To find the biaxial strain in the (001) plane at which the volume per atom of Si5Ge7 (Cm) is 20.798 Å³, within 0.050 Å³, I ran a series of calculations with Tersoff in LAMMPS 22 Jul 2025. Bear in mind that the calculations can be set up at -3.6, -2.4, -1.2 and 0 % and at no other settings.

At 0 %, the first calculation came out at 21.492 Å³.

Since the value was too high and stretching a crystal usually gives it more volume, the sensible next step was -2.4 %. It gave 20.806 Å³.

Since this lies within the tolerance, the search was complete after two runs.